Our question is simple to state: what pressure brings the lattice parameter a of MgGaAgPt (F-43m) to 6.31 Å, to within 0.01 Å? Calculations with PBEsol in GPAW 26.7.0 will tell us. Runs are available at 0, 2, 4 and 8 GPa and at no other settings.

Our starting point is 0 GPa, which gives 6.34 Å. It helps to recall that pressure usually shortens the lattice parameters. With the value too high, this points us toward 4 GPa, which gives 6.28 Å. From a linear estimate through the last two runs we get about 2.0 GPa, so we run at the nearest available setting, 2 GPa. It gives 6.31 Å. That result is close enough to 6.31 Å, and we can stop.